This brief searches 11 crystals of space group P3m1 that contain sulfur for an elastic constant C11 of 80 GPa within 1 GPa. Candidates are calculated one by one with PBE in VASP 6.6.1.

The table sets out the volume per atom of every candidate, as known from earlier calculations.

| candidate | volume per atom (Å³) |
|---|---|
| Hg3TeSeS | 31.5 |
| CaZnCdS3 | 25.7 |
| Zn3SeS2 | 21.3 |
| BeCdSeS | 21.4 |
| ZnCd2Te2S | 30.7 |
| Zn3HgSeS3 | 22.6 |
| Zn3TeSeS | 24.3 |
| Cd3TeSeS | 30.6 |
| Mg2Hg2SeS3 | 25.9 |
| Cd3HgSeS3 | 27.2 |
| ZnCd3SeS3 | 25.5 |

Earlier results suggest that, within crystals of space group P3m1 that contain sulfur, the elastic constant C11 is mostly lower where the volume per atom is larger. This informs the next choice. The first candidate is Cd3HgSeS3, with an elastic constant C11 of 73 GPa. The last result is too low, so a crystal with a smaller volume per atom comes next: CaZnCdS3, at 25.7 Å³. It gives 69 GPa. CaZnCdS3 runs against the expected trend and moves away from the target. Other factors besides the volume per atom play a part. The search continues. As the value is below the target, Zn3HgSeS3 is chosen next for its smaller volume per atom of 22.6 Å³. It yields 92 GPa. The straight line through the two latest results meets the target at a volume per atom near 24.2 Å³. The next candidate, Zn3TeSeS (24.3 Å³), returns 94 GPa. The rule of thumb fails for Zn3TeSeS, whose result lies further from the target. The volume per atom is not the only factor. The search goes on. As the value is above the target, ZnCd3SeS3 is chosen next for its larger volume per atom of 25.5 Å³. It yields 80 GPa. At 80 GPa, ZnCd3SeS3 reaches the target of 80 GPa after five runs.